This section looks for the share of Se replaced by Te that gives Ge2SeS (Pmn2_1) a band gap of 0.74 eV, within 0.02 eV. All runs use rev-vdW-DF2 in VASP. Calculations are available only at 0, 25, 50, 75 and 100 %.

The starting point is 100 %. There the value is 0.35 eV.

A value that is too low came from the first run. That run used a setting at the end of the range. The remaining candidates all lie on one side. 50 % comes next. The result is 0.52 eV.

Further in the same direction lies 25 %. The run there gives 0.62 eV.

The direction is right, the step too short. The next setting is 0 %. It yields 0.73 eV.

This value is close enough to the target. The search is complete.